Finding the thickness of a film with (100) faces that gives GaAlN2 (P-4m2) a chosen band gap

I tried to determine the thickness of a film with (100) faces at which GaAlN2 (P-4m2) reaches a band gap of 4.10 eV, allowing a deviation of 0.04 eV. All runs were done with PBE0 in the unnamed code. The atomic positions and cell shapes come from a relaxation that I had done before with r2SCAN. The settings available to me were 4.7, 7.9, 11 and 14.1 Å, and no others.

The first calculation was at 11 Å, and the result was 4.02 eV.

The value was below the target, but with only one run I did not know in which direction to change the setting. I therefore tried 14.1 Å next and got 4.12 eV.

The result is within the tolerance, which ended the search after two runs.